**Target density of Si5Ge6Sn (P3m1) and the biaxial strain in the (0001) plane that yields it**

For Si5Ge6Sn (P3m1), we vary the biaxial strain in the (0001) plane until the density matches 4.36 g/cm³ within 0.02 g/cm³. All runs use PET-OMat-S in UPET. The available settings are limited to -3, -1.5, 0, +1.5 and +3 %.

A first run at 0 % gives a value of 4.16 g/cm³. The current value is too low. Since stretching a crystal usually lowers its density, the next run uses −3 % and gives 4.36 g/cm³. This lies within the tolerance of the target, and the search ends here.